**Finding the right formation energy among crystals that contain nickel**

Which of 9 crystals that contain nickel has a formation energy of 0.282 eV/atom, to within 0.040 eV/atom? To find out, the formation energy is calculated for one candidate at a time with PBEsol in VASP.

Previous calculations supply the mean nearest-neighbour distance of all the candidates, gathered in the table below.

| candidate | structure | mean nearest-neighbour distance (Å) |
|---|---|---|
| NiPt3Si8 | Pm-3m | 2.401 |
| NaTlNiF4 | I4mm | 2.136 |
| NiAg | CsCl type | 2.595 |
| Co2NiRu | Cm | 2.469 |
| Al3Ni | P2_1/m | 2.518 |
| Ni3PtGe4 | P4/mmm | 2.565 |
| NiAgIr6 | P-6m2 | 2.671 |
| CaCoNiAs2 | I-4m2 | 2.478 |
| NiAgIr2 | P4/mmm | 2.650 |

Previous results for crystals that contain nickel suggest a useful rule: where the mean nearest-neighbour distance is larger, the formation energy is mostly higher too. The search makes use of this.

1. First up is NiAgIr2: its formation energy comes out at 0.413 eV/atom.
2. That is too high, so the next candidate should have a smaller mean nearest-neighbour distance: Ni3PtGe4, with 2.565 Å. It gives -0.122 eV/atom.
3. Joining the last two results with a straight line gives a mean nearest-neighbour distance of about 2.629 Å for the target, and among the remaining crystals NiAg (2.595 Å) lies nearest. Its result is 0.299 eV/atom.

This is the crystal being sought, so the search ends here.